Among 17 films that contain indium, one with an ionisation energy of 5.85 eV is wanted. Results within 0.05 eV count as a match. The ionisation energy comes from revTPSS calculations in VASP, done for one candidate after another. Before these calculations, all structures were relaxed with PBEsol. Earlier calculations provide the band gap of all candidates. These values are listed below.

```
candidate,crystal structure,film,band gap (eV)
GaIn2As3(100),I-4m2,8.4 Å,1.0
Al2InAs2P(100),I-4m2,4.1 Å,1.6
InAgS2(110),I-42d,8.2 Å,1.4
In3AsPN(100),Imm2,4.0 Å,0.5
Ga3In2SbAs4(010),Cm,6.3 Å,0.2
GaInSb2(11-20),–,"9 Å, Sb at the surface",1.0
In2TeS(100),Pmn2_1,8.4 Å,1.0
LiInSe2(110),I-42d,6.3 Å,2.1
InAs(110),–,"9 Å, As at the surface",1.0
GaInAs2(11-20),R3m,8.3 Å,1.1
Y2Sc2InN5(010),Immm,7.0 Å,0.7
Al4Ga3In2N9(010),–,"14 Å, In at the surface",0.3
Al2InAsP2(11-20),P3m1,8.0 Å,1.2
AlIn2N3(010),Imm2,10.2 Å,0.7
AlInTeC(11-20),R3m,7.7 Å,1.1
In2AsP(11-20),P3m1,8.4 Å,1.5
Ta3In3Se4O8(001),–,"8 Å, Se at the surface",0.5
```

The choice of candidate follows earlier results. For films that contain indium, the band gap and the ionisation energy mostly rise together. First, GaIn2As3(100) is calculated. The result is 4.89 eV. The result falls short of the target. The next crystal needs a larger band gap. Al2InAs2P(100) fits this with 1.6 eV. Its result is 5.31 eV. This result is too low. So the next candidate should have a larger band gap. I chose LiInSe2(110), with a band gap of 2.1 eV. It gives 5.82 eV. The result lies within the tolerance. This crystal is the answer, found after three runs.